The lattice parameter c of GaAlSb2 (P-4m2) depends on the pressure. Using PET-OMAD-S+D3(BJ) in UPET 0.3.1, we search for the setting that brings it to 5.892 Å, within 0.009 Å. Runs are available at 0, 2, 4 and 6 GPa and at no other settings.

At 2 GPa, the calculation yields 5.996 Å. The value obtained so far is too high. Since pressure usually shortens the lattice parameters, the next run uses 4 GPa, which gives 5.939 Å. A linear estimate from the last two runs places the target near 5.6 GPa. We therefore run at 6 GPa, the closest setting available, and obtain 5.888 Å. This agrees with the target of 5.892 Å within the tolerance, which concludes the search after three runs.